# Density of MnGa4 (Im-3m) as a function of strain along [110] under uniaxial stress

The strain along [110] under uniaxial stress at which the density of MnGa4 (Im-3m) equals 6.276 g/cm³, to within 0.007 g/cm³, is found by calculations in GPAW with PBE. Runs can be carried out at -3, -2, -1 and 0 % and at no other setting.

Starting at -3 % gives 6.359 g/cm³. The current result is too high. It is known that stretching a crystal usually lowers its density. The search therefore moves to -1 %, which yields 6.294 g/cm³. The linear estimate from the last two runs is about -0.4 %. The next run is at the nearest setting, 0 %, and gives 6.260 g/cm³. No setting meets the tolerance. The target 6.276 g/cm³ lies between the results for -1 % and 0 %, which are neighbours, but neither result is close enough. The closest is 0 %, with 6.260 g/cm³. A straight line between the two results reaches the target at about -0.5 %.